This memo records a search among 14 crystals that contain tin for a band gap of 1.560 eV within 0.200 eV, calculating one candidate at a time with HSE06@PBE in GPAW 26.7.0. The geometries used here come from an earlier relaxation with r2SCAN+rVV10. Each candidate's mean atomic mass is available in advance, as listed:

```
candidate   structure  mean atomic mass (u)
GeSnTeS           R3m                  87.8
Ca2GeSnF8        P4mm                  35.3
SnPbO2           Pmma                  89.5
SnPHO3             Cc                  33.1
ZnCdSn2O4        P4mm                  59.9
Ge2Sn2Se3S         Pm                  81.5
HfPt2SnS8        P2/m                  78.7
MgSnP2S6           C2                  39.7
TaSn2BiO6        Pmm2                  72.3
Ba2GeSnF8        P4mm                  51.5
Sr2GeSnF8        P4mm                  43.2
NbSn2BiO6          R3                  63.5
GeSnSb4Te8       C2/m                 121.4
GeSnO2         P4/nmm                  55.8
```

For crystals that contain tin, earlier results show that those with a higher mean atomic mass mostly have a smaller band gap. The next candidate is chosen on this basis. Starting with Ca2GeSnF8, the calculated band gap is 4.685 eV. Since the value exceeds the target, GeSnTeS is chosen next for its higher mean atomic mass of 87.8 u. Result: 0.563 eV. Joining the last two results by a straight line gives a mean atomic mass of roughly 75.1 u for the target. The closest candidate left is TaSn2BiO6, with 72.3 u. It gives 2.471 eV. From a straight line through the two latest results, the target corresponds to a mean atomic mass of about 79.7 u. The next candidate is HfPt2SnS8, at 78.7 u, with a result of 1.546 eV. HfPt2SnS8 meets the target with 1.546 eV, after four runs.